We ask at which pressure the lattice parameter c of La2Al6AuPt (Cm) reaches 8.611 Å within 0.006 Å, and answer this with PBEsol calculations in Quantum ESPRESSO 7.5. We compute this quantity only at 0, 1, 2 and 4 GPa.

We start at 0 GPa and obtain 8.678 Å. With the current value too high, we turn to 2 GPa, because pressure usually shortens the lattice parameters. This run yields 8.613 Å. With this value inside the tolerance around the target of 8.611 Å, the search concludes.